Among 14 crystals that contain tellurium, we are looking for one whose density of states near the Fermi level is 0.80 states/eV per atom, to within 0.03 states/eV per atom. Each candidate is calculated in turn with LDA in Quantum ESPRESSO 7.5. For the geometry, we relied on structures that had already been relaxed with PBEsol. We already know the mean atomic mass of all candidates, as the following table shows.

<table>
<tr><th>candidate</th><th>mean atomic mass (u)</th></tr>
<tr><td>V2SbTe (P-6m2)</td><td>87.81</td></tr>
<tr><td>Ni3Te2 (P2_1/m)</td><td>86.26</td></tr>
<tr><td>HfTeO (P3m1)</td><td>107.36</td></tr>
<tr><td>ZnSnTeSe (R3m)</td><td>97.67</td></tr>
<tr><td>InAuTe2 (P3m1)</td><td>141.75</td></tr>
<tr><td>ZnCdTeSe (R3m)</td><td>96.09</td></tr>
<tr><td>Hg2TeS (R3m)</td><td>140.21</td></tr>
<tr><td>Nb2Te3 (C2/m)</td><td>113.72</td></tr>
<tr><td>ZnPbTeSe (R3m)</td><td>119.79</td></tr>
<tr><td>MgZnTeSe (R3m)</td><td>74.06</td></tr>
<tr><td>GaInTe3 (C2/m)</td><td>113.47</td></tr>
<tr><td>CdPbTe2 (R-3m)</td><td>143.70</td></tr>
<tr><td>Cr2SbTe (P-6m2)</td><td>88.34</td></tr>
<tr><td>Ga2In2GeTe5 (R3m)</td><td>107.97</td></tr>
</table>

Among crystals that contain tellurium, a higher mean atomic mass usually goes with a lower density of states near the Fermi level, according to earlier results. This helps us decide which candidate to try next. The first candidate is Hg2TeS, and its density of states near the Fermi level comes out at 0.09 states/eV per atom. The result is below the target. We therefore move to a lower mean atomic mass and try Ni3Te2 (86.26 u), which gives 0.82 states/eV per atom. This is the crystal we were looking for.